The question is at which strain along [001] under uniaxial stress the band gap of Al7As2P3N2 (Imm2) reaches 0.58 eV, within 0.02 eV. Calculations with LAK in VASP are used to answer it. Prior to these calculations, all structures had been relaxed using PBEsol. The accessible settings are limited to 0, +1, +2 and +3 %, and the answer is therefore confined to these values.

A first calculation was made at 0 %. It gave 0.89 eV.
Because the first run was made at the extreme setting and its result was too high, the search can proceed in one direction only. The run at +1 % followed and gave 0.81 eV.
A straight line through the last two runs reaches the target at about +3.9 %. The nearest available setting, +3 %, gave 0.59 eV.
The target is thus met within the tolerance, and the search concludes.